For TiMo (Cmmm), the change in volume per atom depends on the pressure. We look for the setting that gives -7.5 %, within 0.3 %, using PBE in GPAW. Runs can only be made at 4, 8, 12 and 16 GPa.

Our first run is at 12 GPa. It yields -5.9 %. That is too high. One run does not show which way to go, so a second run follows at 4 GPa. It gives -2.2 %. A linear estimate from the last two runs puts the target at about 15.5 GPa. The closest setting we can use is 16 GPa, and it gives -7.5 %. The result lies within the tolerance, so no further runs are needed.